Here, 12 films with (100) faces are candidates, and the task is to find one whose ionisation energy is 7.242 eV, within 0.200 eV. Ionisation energy is calculated for each in turn with rSCAN in VASP. All calculations start from structures relaxed with PBEsol. The table below lists the band gap of each candidate, taken from earlier calculations.

| candidate | crystal structure | film | band gap (eV) |
|---|---|---|---|
| CaHgF4(100) | Cmmm | 10.9 Å | 2.293 |
| GeO2(100) | rutile | 8.9 Å | 2.809 |
| Pb2SeS(100) | Pmn2_1 | 8.6 Å | 1.257 |
| ZrSe2(100) | Pca2_1 | 13.3 Å | 1.034 |
| ZnCd2Hg2S5(100) | Imm2 | 8.1 Å | 1.519 |
| Al2AsP(100) | Pmn2_1 | 5.9 Å | 0.523 |
| TiO2(100) | P4_2/mnm | 4.6 Å | 3.635 |
| SnO2(100) | P4_2/mnm | 11.9 Å | 1.931 |
| HfTiO4(100) | C2/m | 15.1 Å | 2.555 |
| Si5Sn(100) | I-4m2 | 7.9 Å, H-capped | 1.038 |
| ZrSi3O8(100) | Cmmm | 9.1 Å | 2.504 |
| YNbO4(100) | P2_1 | 10.2 Å | 3.059 |

Earlier results for films with (100) faces show that those with a larger band gap mostly have a higher ionisation energy, and this guides the choice. For the first candidate, HfTiO4(100), the result is 6.283 eV. Too low. Next comes YNbO4(100), whose band gap is larger at 3.059 eV, and it gives 7.150 eV. This is within the tolerance of the target, so this crystal is the one sought.